Searching hafnium-doped crystals for a chosen substitution energy

Here is our question. Which of 11 hafnium-doped crystals has a substitution energy of -0.53 eV, within 0.08 eV? We calculate the substitution energy for one candidate at a time, using r2SCAN in VASP. Earlier calculations give the distance to the site's neighbours of each candidate. The table below lists these values.

```
candidate	crystal structure	defect	mean distance to neighbours (Å)
ZrV2	cubic Laves	Hf-doped, cell of 24 atoms	3.049
Ba5Ga5Sn	P-6m2	Hf-doped, cell of 33 atoms	3.358
NbCu3Se4	P-43m	Hf-doped, cell of 32 atoms	2.513
YSi2	P6/mmm	Hf-doped, cell of 36 atoms	3.004
TaNb2VN4	Pmm2	Hf-doped, cell of 32 atoms	2.210
TiWC	P3m1	Hf-doped, cell of 27 atoms	2.191
YSc2N3	P-3m1	Hf-doped, cell of 24 atoms	2.245
TaNbVN3	R3	Hf-doped, cell of 24 atoms	2.211
YCuAsP	P4/nmm	Hf-doped, cell of 32 atoms	2.956
TaP	I4_1md	Hf-doped, cell of 36 atoms	2.570
ZrAlNi	P-62m	Hf-doped, cell of 27 atoms	2.849
```

The distance to the site's neighbours is a good guide here. For hafnium-doped crystals, earlier results show that a larger distance to the site's neighbours mostly means a higher substitution energy. We choose candidates with this in mind.

The search starts at Hf-doped ZrAlNi. There the substitution energy is 0.01 eV. The result is above what we want. We turn to Hf-doped TaP, which has a smaller distance to the site's neighbours of 2.570 Å. Its calculation gives -0.44 eV. By a straight line through the last two points, the target lies near 2.514 Å in distance to the site's neighbours. Hf-doped NbCu3Se4 (2.513 Å) is nearest and gives -0.15 eV. The result for Hf-doped NbCu3Se4 is a surprise. It lies further from the target, although the distance to the site's neighbours suggested otherwise. The distance to the site's neighbours is not the only factor. The search continues. To bring the value down, the next candidate is Hf-doped YSc2N3, whose distance to the site's neighbours is smaller at 2.245 Å. The result is -0.54 eV. Here we have found the crystal we were looking for. No more candidates need checking.